There are 12 films that contain germanium to choose from. We look for one with an ionisation energy of 4.35 eV, within 0.10 eV. The ionisation energy is calculated with PBE in GPAW, one candidate at a time.

The band gap of each candidate was calculated earlier. The next table gives these values.

```
candidate         crystal structure              film  band gap (eV)
MgGeN2(11-20)                  P3m1             8.1 Å            0.7
Si4GeSn(010)                   Imm2   8.1 Å, H-capped            0.9
Ge3C(11-20)                  P6_3mc             3.7 Å            0.2
GeSn3(11-20)                   P3m1   9.1 Å, H-capped            0.6
Mg2Ge(111)             antifluorite             3.7 Å            0.6
MgGeO3(001)                    C2/m            11.9 Å            2.4
Si4Ge(100)                     C2/m  11.3 Å, H-capped            1.1
CdGeAs2(110)                  I-42d             8.6 Å            0.6
Ge5Sn(110)                     C2/m   7.9 Å, H-capped            1.3
GeSn(10-10)                   P-3m1   3.8 Å, H-capped            0.4
Si3Ge3Sn2C2(010)                 Cm             3.8 Å            0.8
GeO2(0001)                   P3_121            11.6 Å            3.3
```

For films that contain germanium, earlier results link two properties. A larger band gap mostly comes with a higher ionisation energy. We pick candidates with this in mind.

We begin with Si3Ge3Sn2C2(010), which gives 4.76 eV. We are above the target. Next is GeSn3(11-20), with a smaller band gap of 0.6 eV. Its result is 4.73 eV. Too high. We move to a smaller band gap and choose GeSn(10-10) (0.4 eV). The result is 4.59 eV. This is too high. So we pick a crystal with a smaller band gap: Ge3C(11-20), with 0.2 eV. It gives 4.18 eV. The search ends here without a match. Based on the results so far and the rule that guided the search, the wanted crystal should have a band gap between 0.2 eV and 0.4 eV. None of the untried candidates has a band gap in that range. The closest result was that of Ge3C(11-20), with 4.18 eV. The search took four runs in total.